Calculations with LDA, performed in FLEUR, are used to find the pressure that brings the minimum direct gap of KLiTe (P4/nmm) to 2.68 eV within 0.03 eV. The structures used here were obtained from a previous relaxation with PBEsol. Runs are possible at 0, 1, 2 and 4 GPa only, and no other settings were considered.

A first run at 0 GPa gives 2.37 eV. With the first run placed at the extreme setting and its value too low, all remaining candidates lay on one side. Of these, 1 GPa was calculated next and yielded 2.54 eV.

The straight line through the two latest values crosses the target at roughly 1.8 GPa. Accordingly, 2 GPa is chosen as the nearest available setting, and 2.68 eV is obtained. This is within the tolerance of the target, 2.68 eV, and the search was ended after three runs.